Setting the uniaxial stress of NbRu (P4/mmm) through control of strain along [110] under uniaxial stress

Calculations with PBEsol in VASP 6.6.1 serve to establish the strain along [110] under uniaxial stress at which NbRu (P4/mmm) attains a uniaxial stress of −1.989 GPa, within 0.400 GPa. The available runs are restricted to the settings -2.4, -1.2, +1.2 and +2.4 %.

The search starts at −2.4 %, where the result is −4.051 GPa. The last value was too low. Because more stretching needs more tensile stress, the search continued at +1.2 %, where the value is 1.983 GPa. A straight line through the last two runs reaches the target at about −1.2 %. The nearest available setting is −1.2 %, which gives −2.020 GPa. With this result the target of −1.989 GPa is met within the tolerance, and the search ends.